We want to find, among 13 crystals that contain oxygen, a crystal with a volume per atom of 10.657 Å³, allowing 0.100 Å³ either way. The volume per atom is calculated one candidate after another with PBEsol in VASP 6.6.1.

The table below gives the mean atomic mass of each candidate, which is known in advance.

```
candidate      structure  mean atomic mass (u)
TiSO                Cmmm                 31.98
SrCaHf2O6          Fm-3m                 58.07
Ca3LaTaAl3O12       Amm2                 35.65
LaYTi2O6           Fm-3m                 41.95
V4AlGaBi2O16          P1                 40.60
LaYNb2O8              P2                 45.13
Al2Si2O7           Fd-3m                 20.19
YGa2InO6           P-3m1                 43.92
LiTa3O8             Pmmn                 56.48
Al2PbO4             Ama2                 46.45
HfSn3O8             Amm2                 55.22
Ba3TiSn2O9        P4/mmm                 56.08
Al2GeO4           spinel                 27.23
```

Earlier results for crystals that contain oxygen show that those with a higher mean atomic mass mostly have a larger volume per atom, and we use this to guide the choice among the candidates.

First we calculate LiTa3O8 and obtain a volume per atom of 13.338 Å³. This is too high, so we turn to a crystal with a lower mean atomic mass: V4AlGaBi2O16, whose mean atomic mass is 40.60 u. It gives 11.330 Å³. If the last two results are joined by a straight line, the target falls at a mean atomic mass of about 35.28 u. The remaining candidate closest to this is Ca3LaTaAl3O12, with 35.65 u, and we find 11.019 Å³. The straight line through the two latest results meets the target at a mean atomic mass of about 29.89 u. Among the remaining crystals TiSO, with 31.98 u, is closest, and its result is 13.964 Å³. The result for TiSO moved away from the target, against the rule of thumb, so the mean atomic mass is not all that counts. We continue the search. Since the result is too high, we choose Al2Si2O7, whose mean atomic mass of 20.19 u is lower. The calculation gives 8.332 Å³. A linear estimate from the last two points places the target at a mean atomic mass of roughly 25.06 u. We therefore take Al2GeO4 (27.23 u), the nearest of those left, and obtain 10.659 Å³. This is the crystal we were looking for, and it took six runs to find it.